# Which of the crystals that contain sulfur reaches a target volume per atom

We search 13 crystals that contain sulfur for one with a volume per atom of 23.737 Å³ within 0.700 Å³, calculating the volume per atom with PBEsol in Quantum ESPRESSO for one candidate at a time.

The following table gives the mean atomic mass of each candidate, available before the search.

```
candidate   structure  mean atomic mass (u)
FeSeS        P2_12_12                    56
LiHS             Ama2                    13
ScCuS2           P3m1                    43
BaSiSO6         F-43m                    33
Cd8Te4SeS3       P3m1                    99
Cd2Hg2SO3      P4/mmm                    88
Ti2CS        P6_3/mmc                    35
CdS         rock salt                    72
Hg6Te5S         P-4m2                   156
FeCo4CuS8       F-43m                    44
Cd2TeS          P-4m2                    96
FeNi2S4        spinel                    43
VS          rock salt                    42
```

The choice follows a trend from earlier results for crystals that contain sulfur: those with a higher mean atomic mass mostly show a larger volume per atom.

Starting with FeSeS, we find a volume per atom of 14.464 Å³. This is too low, so we turn to a crystal with a higher mean atomic mass: Cd8Te4SeS3, with 99 u, gives 29.840 Å³. A linear estimate from the last two points suggests a mean atomic mass near 82 u. The closest remaining candidate is Cd2Hg2SO3, at 88 u, giving 15.421 Å³. The straight line through the last two results meets the target at a mean atomic mass of about 94 u, so Cd2TeS, with 96 u, comes next. It gives 29.314 Å³. Search terminated without result. From the results so far and the search rule, the sought crystal should have a mean atomic mass between 88 u and 96 u. None of the untried candidates falls in this interval. Closest value obtained: 29.314 Å³, for Cd2TeS.